# Which strain along [0001] under uniaxial stress gives YSc (WC type) the wanted Fermi velocity

This search looks for the strain along [0001] under uniaxial stress at which the Fermi velocity of YSc (WC type) comes to 2.540 ×10⁵ m/s, within 0.009 ×10⁵ m/s, using PBEsol in GPAW. Only the settings -0.75, 0, +0.75 and +1.5 % are available for runs.

A first run at 0 % returns 2.602 ×10⁵ m/s. This is too high, and one run does not show which way to move, so the second run goes to -0.75 %. It gives 2.667 ×10⁵ m/s. The last two runs, joined by a straight line, point to roughly +0.72 %. At +0.75 %, the nearest available setting, the result is 2.540 ×10⁵ m/s. The target of 2.540 ×10⁵ m/s is met within the tolerance, so no further run is needed.

The following table collects every run from this report in the order of execution.

```
strain (%)	mean Fermi velocity (×10⁵ m/s)
0	2.602
-0.75	2.667
0.75	2.540
```